# Nb3Sb (Pm-3n): choice of biaxial strain in the (001) plane for a target in-plane stress

Question: which biaxial strain in the (001) plane brings the in-plane stress of Nb3Sb (Pm-3n) to 2.5 GPa, within 0.5 GPa? Method: SevenNet-l3i5 in SevenNet. Runs are available only at -1.6, -0.8, +0.8 and +1.6 %.

First run: -4.8 GPa at -1.6 %. The last result was too low. The choice of the next setting follows from the fact that more stretching needs more tensile stress. That setting is -0.8 %. It yields -2.4 GPa. The last two points, joined by a straight line, meet the target at about +0.83 %. The closest setting on offer is +0.8 %. There the value is 2.3 GPa. This is within tolerance. The search ends at +0.8 %, with 2.3 GPa, after three runs.